## Adjusting the share of Se replaced by S to give BeSe (zinc blende) a chosen mean nearest-neighbour distance

Here I looked for the share of Se replaced by S that gives BeSe (zinc blende) a mean nearest-neighbour distance of 2.237 Å, allowing a deviation of 0.006 Å. All runs used r2SCAN in the unnamed code. Since the calculations can only be done at 0, 25, 50, 75 and 100 %, the question really comes down to which of these settings gets closest.

At 100 %, the starting point, the result is 2.108 Å. Starting at an extreme setting has a useful consequence here: the value was too low, so every remaining candidate lies on the same side. The next run used 75 % and returned 2.131 Å. Still not there, although the change went the right way. The next setting is 50 %, further on, and it gives 2.153 Å. This is closer, but still short of the target. So I went on to 0 %, which gives 2.235 Å. At 0 % the result is 2.235 Å, which is within range of 2.237 Å. So the search ends here, after four runs.